Which of 9 silicon-doped crystals that contain arsenic has a substitution energy of 0.695 eV, within 0.020 eV? Candidates were calculated one at a time using MACE-MPA-0 in MACE 0.3.16.

The table below records the change in volume per atom of each candidate, as obtained in earlier calculations.

| candidate | crystal structure | defect | change in volume (%) |
|---|---|---|---|
| Al4GaSb2As3 | R3m | Si-doped, cell of 30 atoms | -1.55 |
| Al2Ga2SbAs3 | Amm2 | Si-doped, cell of 48 atoms | -0.37 |
| Al3Ga4As7 | R3m | Si-doped, cell of 42 atoms | -0.80 |
| Ga3AlAs4 | P3m1 | Si-doped, cell of 32 atoms | -1.09 |
| GaAl3As4 | Cm | Si-doped, cell of 32 atoms | -1.27 |
| Ga6SbAs3PN | Cm | Si-doped, cell of 48 atoms | -0.26 |
| Mg2As2O7 | C2/m | Si-doped, cell of 33 atoms | -1.89 |
| Al2In2SbAs3 | R3m | Si-doped, cell of 32 atoms | -1.62 |
| ZrAs | P6_3/mmc | Si-doped, cell of 32 atoms | -0.05 |

The candidates were ordered using a trend found in earlier results for silicon-doped crystals that contain arsenic: those with a larger change in volume per atom mostly had a higher substitution energy.

1. The search started with Si-doped Al3Ga4As7, which gave 1.119 eV.
2. With the result too high, the search moved to a smaller change in volume per atom: Si-doped Ga3AlAs4 (-1.09 %), which gave 1.040 eV.
3. Too high. The next candidate, Si-doped Al4GaSb2As3, had a smaller change in volume per atom (-1.55 %) and gave 0.710 eV.

This crystal matched the requirement, and the search ended after three runs.